The question addressed here was at which share of Ba replaced by Sr the density of BaSi2 (P4_332) would equal 3.84 g/cm³ to within 0.04 g/cm³. It was answered with r2SCAN+rVV10 calculations in the unnamed plane-wave code. The grid of settings comprised 0, 25, 50, 75 and 100 % only.

A first calculation was made at 75 % and gave 3.66 g/cm³. The value was too low. To establish which way to proceed, a second run was carried out at 50 %, with the result 3.86 g/cm³. The value was within the tolerance, and the search was complete after two runs.